Screening crystals that contain indium for a prescribed band gap

Among 10 crystals that contain indium, one is to be found whose band gap equals 4.19 eV within a tolerance of 0.10 eV. The candidates are calculated one after another, with rSCAN in GPAW 26.7.0. Before the values were computed, the structures were relaxed with PBEsol. For all candidates, the mean atomic mass is known in advance. The values are as follows.

| candidate | structure | mean atomic mass (u) |
|---|---|---|
| InBAs2 | R3m | 69 |
| InAs | rock salt | 95 |
| GaInCu2Se4 | I-4 | 78 |
| AlIn2As2P | Pm | 73 |
| LuGa2InO6 | Cm | 53 |
| GaIn2Sb2As | P3m1 | 103 |
| AlInO3 | P6_3/mmc | 38 |
| Sc3InO6 | Cm | 35 |
| AlIn3Sb4 | P-43m | 107 |
| In6SbAs5 | Cm | 99 |

Earlier results for crystals that contain indium show a tendency for a higher mean atomic mass to go with a smaller band gap, and this tendency guides the search. For LuGa2InO6, taken first, the band gap comes out as 2.52 eV. This is too low, so a crystal with a lower mean atomic mass is taken next: Sc3InO6, whose mean atomic mass is 35 u. It gives 4.25 eV. The value of 4.25 eV for Sc3InO6 is close enough to the target, so no further candidates are calculated.